### Search for a target electronic permittivity among crystals of space group P3_221

Which of 8 crystals of space group P3_221 has an electronic permittivity of 3.72, within 0.20? To answer this, the electronic permittivity is computed with PBEsol, using VASP 6.6.1, for one candidate at a time. From earlier calculations, the band gap is known for every candidate. The values are shown below.

```
candidate,band gap (eV)
CO2,6.08
SiS2,2.25
SiSe2,1.42
TiO2,3.39
S,1.96
HfO2,4.54
AlPO4,5.66
SiO2,5.70
```

The choice is guided by earlier results for crystals of space group P3_221, in which a larger band gap was mostly accompanied by a lower electronic permittivity.

1. The first calculation is made for HfO2 and yields 2.69.
2. This is too low, so the next candidate should have a smaller band gap: TiO2, with 3.39 eV. It gives 3.66.

That result is within the tolerance, so this is the crystal that was sought.